Here the search runs over 12 crystals that contain titanium: the aim is a formation energy of -0.76 eV/atom, within 0.10 eV/atom, and each candidate is calculated on its own with PBE in VASP 6.6.1.

Here are the candidates alongside their mean nearest-neighbour distance, as found in earlier calculations.

| candidate | mean nearest-neighbour distance (Å) |
|---|---|
| Ti2InFe4As (R-3m) | 2.4552 |
| TiMoSe2 (P-3m1) | 2.5885 |
| HfTi2Pb3O9 (Pmm2) | 2.0316 |
| BaSr2Ti2SnO9 (P3m1) | 2.1459 |
| BaHfTi2O6 (R32) | 2.0376 |
| TiIrSi2 (Pmn2_1) | 2.4837 |
| La2TiS2N2 (P-6m2) | 2.4290 |
| TiCO4 (Cmmm) | 1.7423 |
| TiWN2 (P4/mmm) | 2.1481 |
| TiReGe (P-62m) | 2.5659 |
| Ca2ZrTiO6 (Fm-3m) | 2.1370 |
| TiNbMo4 (P2/m) | 2.7162 |

Earlier results for crystals that contain titanium show that those with a larger mean nearest-neighbour distance mostly have a higher formation energy as well, which helps to guide the choice.

We start with Ca2ZrTiO6, which gives -3.12 eV/atom.

Too low, so we turn to a larger mean nearest-neighbour distance, choosing TiNbMo4 (2.7162 Å), which gives -0.10 eV/atom.

From the last two results, the linear estimate is a mean nearest-neighbour distance of about 2.5896 Å. TiMoSe2 comes nearest among those not yet tried, with 2.5885 Å, and gives -0.52 eV/atom.

A linear estimate from the two latest results places the target at about 2.5155 Å in mean nearest-neighbour distance. TiIrSi2, at 2.4837 Å, is the closest remaining candidate, giving -0.58 eV/atom.

A straight line through the last two results puts the target at a mean nearest-neighbour distance of about 2.1693 Å. The nearest of the remaining candidates is TiWN2, at 2.1481 Å, and it gives -0.78 eV/atom.

This is the crystal being sought, so the search ends here.